### The minimum optical phonon frequency of crystals that contain manganese: a targeted search

The question is which of 10 crystals that contain manganese has a minimum optical phonon frequency of 85 cm⁻¹, within 2 cm⁻¹. We calculate the minimum optical phonon frequency for one candidate at a time, with MACE-MPA-0 in MACE 0.3.16. The following table gives, for each candidate, the volume per atom as found in earlier calculations.

| candidate | structure | volume per atom (Å³) |
|---|---|---|
| MnFe4Ni11 | Cm | 11.3 |
| MgMn2Ir | Ama2 | 14.6 |
| Mn2Co3Pt3 | P-4m2 | 13.5 |
| Ti2MnCN2 | P3m1 | 9.2 |
| HfMnB | P-62m | 12.0 |
| Mn2Au | I4/mmm | 15.2 |
| MnCoAuGe | F-43m | 14.6 |
| Mn3Ni4Pd | Cmmm | 12.6 |
| Mn3Ga2Co6Ge | P-3m1 | 11.8 |
| Mn2NiPdSb2 | R3m | 18.7 |

Previous results for crystals that contain manganese suggest a rule we can use here: a larger volume per atom mostly comes with a lower minimum optical phonon frequency. We pick candidates accordingly. We begin with Mn2NiPdSb2. Result: 69 cm⁻¹. We are below the target and go to a smaller volume per atom: the calculation for Mn2Au, with a volume per atom of 15.2 Å³, yields 84 cm⁻¹. Hence this crystal is the one we set out to find, and the search ends.